Task: among 11 crystals of space group P2, find one whose band gap is 4.49 eV, within 0.20 eV. Candidates are computed one after another. We use SCAN in VASP. The structures used here come from a relaxation with PBEsol.

The table below lists the known mean atomic mass of each candidate.

```
candidate    mean atomic mass (u)
SiGeSnS6                       46
HfTa2Si2Ge4                    99
SiGeSnO6                       35
HfTaMoSi6                      69
Zr2TiSi3O12                    28
TiSiO4                         23
YScTaNbO8                      45
SiGeSnSe6                      77
HfGe3O8                        44
Y2TaNbO8                       48
HfTaVSi6                       64
```

Earlier results for crystals of space group P2 show a pattern. Those with a higher mean atomic mass mostly have a smaller band gap. This guides the choice.

The first calculation is for HfTaVSi6. It yields 0.00 eV.

The value falls short of the target. We pick a lower mean atomic mass. TiSiO4 has 23 u and yields 4.51 eV.

This matches the target of 4.49 eV. The crystal sought is found after two runs.